### Picking a crystal by its maximum zone-centre phonon frequency without LO shift among crystals that contain arsenic

Here's the question. We have 12 crystals that contain arsenic. Which one has a maximum zone-centre phonon frequency without LO shift of 350.8 cm⁻¹, within 6.0 cm⁻¹? We calculate the maximum zone-centre phonon frequency without LO shift with PBEsol in the unnamed code, one candidate at a time. The table below shows the volume per atom for each candidate. We have these from earlier calculations.

```
candidate,volume per atom (Å³)
Al5AsP4 (Imm2),20.91
Al3As2P (P3m1),22.02
Al3GaInAs5 (R3m),23.82
Al6Sb3AsP2 (Pmm2),24.93
In7AsP6 (Cm),25.77
ZrHfAsC (P4/mmm),16.12
Co3As (Pm-3n),11.26
In6Sb3As2P (P3m1),30.84
YAlAsP (Pmm2),26.27
AlAsN2 (P3m1),13.58
AlIn5As2P4 (Cm),25.33
K2ZnHgAs2 (P-6m2),27.88
```

We look at earlier results for crystals that contain arsenic. Those with a larger volume per atom mostly show a lower maximum zone-centre phonon frequency without LO shift. So we choose with that in mind.

The first run is Al6Sb3AsP2, and it gives 404.1 cm⁻¹. The value is too high, so we move to a larger volume per atom. We take YAlAsP (26.27 Å³) and get 354.1 cm⁻¹. So this is the crystal we were looking for.